Determination of the biaxial strain in the (100) plane at which SiGeN2O (P2_1) attains a specified strain normal to the plane

Calculations with PBE in VASP 6.6.1 are used to establish the biaxial strain in the (100) plane that gives SiGeN2O (P2_1) a strain normal to the plane of 0.8 %, to within 0.2 %. The available settings are restricted to -3, -1.5, +1.5 and +3 %.

The first run, at +1.5 %, gives -0.9 %. Because a crystal that is stretched in a plane usually gets thinner across it, a value that is too low indicates on which side the search should continue. Accordingly, -3 % is tried next, and 1.5 % is obtained.

From a straight line through the two latest points, the target is expected at about -1.7 %. A run at -1.5 %, the nearest possible setting, gives 0.9 %. With this result inside the tolerance, the search is complete after three runs.